The question here is which of 12 crystals of four elements reaches an electronic permittivity of 6.6, within 0.2. Candidates are calculated one after the other with PBEsol, using VASP 6.6.1. For each candidate, the minimum direct gap is already known from previous calculations. These values are listed below.

| candidate | structure | minimum direct gap (eV) |
|---|---|---|
| TaAlPb2O6 | P4/mmm | 1.414 |
| ScHf2TaO8 | I-4 | 3.957 |
| MgAl4PbO8 | F-43m | 2.868 |
| KAlSiO4 | P6_3 | 4.614 |
| KGaSiO4 | P6_3 | 4.074 |
| ScGa2In3N6 | C2/m | 1.540 |
| RbKIBr | P4/mmm | 3.989 |
| HfTiSn2O8 | C2/m | 1.987 |
| Sr2CaMoO6 | I4/m | 2.407 |
| KSeCN | Pbcm | 3.648 |
| CaHf2SnO6 | P4/mmm | 2.811 |
| LaYAl2O6 | Imm2 | 4.104 |

Within crystals of four elements, previous results show an opposite trend between the two properties: as the minimum direct gap increases, the electronic permittivity mostly decreases. The next candidate is chosen with this in mind. For the first candidate, HfTiSn2O8, the calculation gives 5.1. That is below the target. The next candidate therefore has a smaller minimum direct gap: TaAlPb2O6, at 1.414 eV, which gives 6.7. This crystal fits the search, and no further candidates are needed.